Adjusting the strain along [1-100] under uniaxial stress to obtain a chosen minimum direct gap for W2Te3Se (P3m1)

The aim is to find the strain along [1-100] under uniaxial stress at which the minimum direct gap of W2Te3Se (P3m1) reaches 1.040 eV, within 0.008 eV. Calculations with LDA in GPAW are used to answer this. The geometries of the crystals come from an earlier relaxation with rev-vdW-DF2. Runs can be performed at -4.5, -3, -1.5 and 0 %, and at no settings in between.

Starting from 0 %, the first result is 0.878 eV.
The opening run sat at one end of the available settings, and the value it produced was too low. The remaining candidates all lie on one side, so -1.5 % comes next. Its result is 0.945 eV.
A linear estimate from the last two results places the target near -3.6 %, so the next run is at -3 %, the closest available setting. It yields 1.002 eV.
A straight line through the last two runs reaches the target at about -4.0 %. The nearest available setting is -4.5 %, which gives 1.036 eV.
That value is close enough to the target of 1.040 eV, and no further runs are needed.